Exercise: which of 11 crystals of two elements has a mean nearest-neighbour distance of 2.22 Å, within 0.04 Å? The mean nearest-neighbour distance is calculated with PET-MAD-S 1.6 in UPET 0.3.1, one candidate at a time. The mean atomic mass of each candidate is already known:

```
candidate	structure	mean atomic mass (u)
Ga2Pt	I4/mcm	112
CaH2	rutile	14
Si7Sn	R3m	39
Ge2C3	R3m	36
TaRu	Imma	141
ZrRu	CsCl type	96
Co3Si	P6_3/mmc	51
AlCd	CsCl type	70
GeSn5	Cm	111
Ge3N2	R3m	49
Sb2O5	P2_1/c	46
```

Guide: in earlier results for crystals of two elements, the mean nearest-neighbour distance is mostly larger where the mean atomic mass is higher.

First, AlCd. Its mean nearest-neighbour distance comes out as 2.94 Å. This is too high, so a crystal with a lower mean atomic mass comes next: CaH2, with a mean atomic mass of 14 u. It gives 2.24 Å. This is the one looked for. It agrees with 2.22 Å within the tolerance.